The question addressed here is what biaxial strain in the (0001) plane gives WSe2 (P6_3/mmc) a volume per atom of 18.84 Å³, to within 0.07 Å³. Each step is a calculation with PET-OMAD-S+D3(BJ), carried out in UPET 0.3.1. The available settings are limited to -2.4, -1.2, 0, +1.2 and +2.4 %.

A first calculation at +1.2 % returns 19.17 Å³. It is known that stretching a crystal usually gives it more volume. As the value at this point was too high, -1.2 % was chosen next and returned 18.49 Å³.

The last two runs, joined by a straight line, point to about 0.0 %. Taking the nearest available setting, 0 %, gives 18.83 Å³. This meets the target within the tolerance, and the search finished after three runs.